I looked for a crystal among 10 crystals of space group Immm with a maximum atomic spin moment of 3.2 μB within 0.1 μB, calculating one candidate at a time with r2SCAN in VASP. Before these calculations, the structures were relaxed with PBEsol, a different method.

Earlier calculations already give the density of states near the Fermi level of every candidate. They are listed below.

| candidate | DOS within 0.2 eV of the Fermi level (states/eV per atom) |
|---|---|
| Ni2Pt | 1.1 |
| MnFe2Co | 0.8 |
| Co2NiCu2 | 0.7 |
| Fe3Co | 0.3 |
| Mn3Al4 | 0.4 |
| Mn3C4 | 0.5 |
| CoCuAg2Sn2 | 0.5 |
| Mn3P4 | 0.5 |
| BaY2MnO5 | 0.2 |
| Zr2VN3 | 0.3 |

Among crystals of space group Immm, a higher density of states near the Fermi level has mostly gone with a smaller maximum atomic spin moment in earlier results. That guided the choice here.

For Co2NiCu2, the first candidate, the result is 1.8 μB.

Too low. I moved to a lower density of states near the Fermi level with Mn3Al4 (0.4 states/eV per atom), which gives 3.3 μB.

This is the crystal I was looking for, so the search ends here.